### A search over films that contain tin for a given surface energy

Which of 10 films that contain tin has a surface energy of 0.480 J/m², within 0.040 J/m²? The surface energy is calculated for one candidate at a time, with PBEsol in VASP 6.6.1. Values of the mean nearest-neighbour distance from earlier calculations are available for all candidates and are listed below.

```
candidate        crystal structure    film  mean nearest-neighbour distance (Å)
SnPbSeS(11-20)                P3m1   8.2 Å                                 2.72
AgAu2Sn(11-20)               P-6m2   4.2 Å                                 2.71
MgSnO3(0001)                   R-3  18.8 Å                                 2.02
Si2GeSnC2(010)                  Cm   6.9 Å                                 1.97
Si2Ge2SnC(100)                Imm2   5.4 Å                                 2.17
GeSnSb2Te5(010)                 Cm   9.1 Å                                 2.86
SnAs(001)                rock salt   8.6 Å                                 2.81
SnO2(100)                 P4_2/mnm   4.8 Å                                 2.02
ZnNiSn2(11-20)               P-3m1   6.2 Å                                 2.53
NaSnN(11-20)                P6_3mc   8.3 Å                                 2.19
```

Earlier results for films that contain tin show that those with a larger mean nearest-neighbour distance mostly have a lower surface energy. This guides the choice of the next candidate. The calculation for MgSnO3(0001), the first candidate, yields 0.984 J/m². This is too high, so a crystal with a larger mean nearest-neighbour distance is chosen next: ZnNiSn2(11-20), with a mean nearest-neighbour distance of 2.53 Å. It gives 1.040 J/m². The result for ZnNiSn2(11-20) moved away from the target, against the rule of thumb, so the mean nearest-neighbour distance is not all that counts. The search continues. Since the value lies above the target, GeSnSb2Te5(010) follows, with its larger mean nearest-neighbour distance of 2.86 Å. It yields 0.275 J/m². The last two results indicate, by a linear estimate, a mean nearest-neighbour distance of roughly 2.77 Å. Among those left, SnAs(001) with 2.81 Å is nearest, and its result is 0.483 J/m². This agrees with the target of 0.480 J/m² within the tolerance, which identifies the crystal sought after four runs.